**Screening films with (001) faces that contain fluorine by electron affinity**

Which of 12 films with (001) faces that contain fluorine has an electron affinity of 1.1 eV, within 0.1 eV? To answer this, we calculated the electron affinity of the candidates one at a time, with PBEsol in Quantum ESPRESSO 7.5. For each of the candidates, the mean nearest-neighbour distance is available from previous calculations, as shown below.

| candidate | crystal structure | film | mean nearest-neighbour distance (Å) |
|---|---|---|---|
| NaF(001) | rock salt | 11.6 Å | 2.3169 |
| CdPbF4(001) | – | 8 Å, Cd at the surface | 2.2718 |
| NaMgF3(001) | Pnma | 10.7 Å | 2.0246 |
| Li2TiF6(001) | P4_2/mnm | 8.9 Å | 1.8786 |
| SnPbF4(001) | – | 8 Å, Sn at the surface | 2.2820 |
| PbF2(001) | P4_12_12 | 12.1 Å | 2.2812 |
| MnF2(001) | rutile | 8.3 Å | 2.0113 |
| K2MnF4(001) | I4/mmm | 6.6 Å | 2.2884 |
| Li4NF(001) | I4_1/a | 7.4 Å | 1.8939 |
| NaZnF3(001) | Pnma | 8.1 Å | 2.0440 |
| CaF2(001) | Pnma | 7.0 Å | 2.2309 |
| CsReN2F2(001) | C2/c | 6.1 Å | 1.9790 |

Within films with (001) faces that contain fluorine, earlier results show the mean nearest-neighbour distance and the electron affinity moving in opposite directions for the most part, with a larger mean nearest-neighbour distance mostly meaning a smaller electron affinity, and this informed the order of the search.

1. The search opened with MnF2(001), which gave 2.8 eV.
2. Since the value lay above the target, the next candidate was K2MnF4(001), which has a larger mean nearest-neighbour distance of 2.2884 Å, and its calculation returned 1.1 eV.

This is the crystal that was sought, so the search ended here after two runs.